**Adjusting strain along [100] under uniaxial stress to reach a target volume per atom for Cu2BiS3 (P2_1/c)**

I want the strain along [100] under uniaxial stress that brings the volume per atom of Cu2BiS3 (P2_1/c) to 22.050 Å³, within 0.009 Å³, and I find it through PET-OMat-S calculations in UPET. Runs are possible at -0.75, 0, +0.75 and +1.5 %, and at no settings outside this list.

At 0 %, the first calculation yields 22.106 Å³. The value so far is too high. Since stretching a crystal usually gives it more volume, I moved to -0.75 %, which gave 22.048 Å³.

The value is within the tolerance, which completes the search in two runs. An interpolation between the runs puts the exact value of 22.050 Å³ at about -0.724 %.